Finding the biaxial strain in the (100) plane that gives LiMn2O3 (C2/c) the volume per atom we want

Here is how I looked for the biaxial strain in the (100) plane that brings the volume per atom of LiMn2O3 (C2/c) to 9.56 Å³, within 0.02 Å³. All runs used PBEsol in the unnamed plane-wave code. The setup allows runs at 0, +1, +2 and +3 %, but not at any other setting.

The run at 0 % came first, with 9.25 Å³.

With the current value too low, and given that stretching a crystal usually gives it more volume, the sensible next step was +2 %. It produced 9.45 Å³.

Drawing a straight line through the last two results puts the target near +3.1 %, so I went to the closest setting, +3 %, and got 9.56 Å³.

That was close enough, so the search ended after three runs.